We look for the biaxial strain in the (100) plane that brings the in-plane stress of YScGa4N6 (Cm) to 1.7 GPa, allowing a deviation of 0.4 GPa. The runs are PET-OMAD-S calculations carried out in UPET. Calculations are available only at -1.6, -0.8, +0.8 and +1.6 %, so the answer has to be chosen from among these settings.

At -0.8 %, the first run gives a value of -1.9 GPa.

As the value we have is too low, we use the fact that more stretching needs more tensile stress to decide where to go next. This points to +0.8 %, for which the calculation gives 1.7 GPa.

Since this lies within the tolerance of the target value, we stop here, having made two runs in total.